Which of these 9 crystals of space group C2/m that contain nitrogen has an effective hole mass of 0.421 mₑ, within 0.010 mₑ? I answered this with PBEsol calculations in GPAW 26.7.0, one candidate after another. For reference, here is the band gap of every candidate from earlier calculations.

| candidate | band gap (eV) |
|---|---|
| SiGe3Sn2N8 | 0.929 |
| Y5InN6 | 0.810 |
| Sc2AlIn3N6 | 1.685 |
| TaInN2O | 0.612 |
| ScAlN2 | 0.680 |
| Sc4InN5 | 0.690 |
| YSc4InN6 | 0.737 |
| TaAlN2O | 1.225 |
| Sc3Al3In2N8 | 1.149 |

Among crystals of space group C2/m that contain nitrogen, a larger band gap has mostly gone with a larger effective hole mass in earlier results, so I let that guide which candidate to try.

The first candidate is Y5InN6, and its effective hole mass comes out as 0.455 mₑ. The result is too high. Next is YSc4InN6, whose band gap is smaller at 0.737 eV, and it gives 0.473 mₑ. With YSc4InN6 the value went the wrong way, contrary to the rule of thumb. The band gap alone does not decide it, and I go on. To bring the value down I go to a smaller band gap: TaInN2O at 0.612 eV gives 0.391 mₑ. Drawing a straight line through the two most recent results, the target corresponds to a band gap of roughly 0.658 eV. Of the candidates left, ScAlN2 (0.680 eV) is nearest, and its result is 0.414 mₑ. That matches the target of 0.421 mₑ, so the search ends here after four runs.